A target band gap among crystals that contain gallium

Which of 10 crystals that contain gallium has a band gap of 2.10 eV, within 0.08 eV, is determined by calculating the band gap for one candidate at a time with WC in GPAW. All structures had previously been relaxed using PBEsol.

Known values of mean atomic mass for all candidates are given in the following table.

\begin{tabular}{lrr}
\hline
candidate & structure & mean atomic mass (u) \\
\hline
AlGaCu2O4 & P-3m1 & 36 \\
GaInP2 & P-4m2 & 62 \\
ScGaO3 & P6\_3/mmc & 33 \\
AlGa2InSb3P & P1 & 85 \\
Ga2CuPt4Re & R-3m & 146 \\
AlGa3SbAsP2 & Pmm2 & 62 \\
AlGaInAs3 & Imm2 & 73 \\
Ga2GeTe4 & I-4m2 & 103 \\
AlGa5N6 & R3 & 38 \\
AlGaInP3 & Cm & 51 \\
\hline
\end{tabular}

The choice is guided by earlier results for crystals that contain gallium, in which a higher mean atomic mass mostly came with a smaller band gap. The search starts with AlGa2InSb3P, which gives 0.00 eV. As the last value lies below the target, ScGaO3, with a lower mean atomic mass of 33 u, follows. It yields 2.07 eV. This is the crystal that was looked for. The search is concluded after two runs.